Which of 8 crystals that contain silicon has a minimum direct gap of 2.50 eV, within 0.10 eV? We calculated the minimum direct gap for one candidate at a time with MS2 in VASP.

The formation energy of each candidate is already known from earlier calculations:

| candidate | formation energy (eV/atom) |
|---|---|
| Si3Ge5 (P3m1) | 0.0392 |
| Hf2SiSnO8 (P2) | -2.9591 |
| HfSi2GeO8 (I-4m2) | -2.6362 |
| Si5GeSnC5 (R3) | 0.0864 |
| SiGe (zinc blende) | 0.0473 |
| SiGe (wurtzite) | 0.0595 |
| Si3N4 (Fd-3m) | -1.0631 |
| HfSi2SnO8 (I-4m2) | -2.8277 |

The choice is guided by earlier results for crystals that contain silicon: in these, a higher formation energy usually comes with a smaller minimum direct gap.

Starting with HfSi2SnO8, we obtain 3.46 eV. Too high. A higher formation energy should help, so Si3N4 (-1.0631 eV/atom) comes next, giving 3.90 eV. The result for Si3N4 moved away from the target, against the rule of thumb, so the formation energy is not all that counts. The search continues. Since the result is too high, Si5GeSnC5 is taken next, with its higher formation energy of 0.0864 eV/atom. It gives 2.55 eV. This meets the target of 2.50 eV, so it is the crystal in question.